Pressure as a handle on the minimum direct gap of ZrHfSnO6 (P3m1)

We look for the pressure that gives ZrHfSnO6 (P3m1) a minimum direct gap of 4.650 eV, within 0.020 eV, using HSE06@PBE calculations in GPAW. Structures were not relaxed with the method used here but earlier, with PBE. Runs can only be set up at the following settings: 0, 2.5, 5 and 7.5 GPa.

A first calculation at 7.5 GPa yields 4.858 eV. Since the starting setting was an extreme one and its result came out too high, the search can only move in one direction. Trying 5 GPa gives 4.790 eV. Taking a straight line through the last two points, the target falls at about -0.1 GPa. Running at the nearest setting, 0 GPa, gives 4.510 eV. A straight line through the last two runs reaches the target at about 2.5 GPa. The nearest available setting is 2.5 GPa, which gives 4.658 eV. Since this is within the tolerance, no further runs are needed. In total the search took four runs.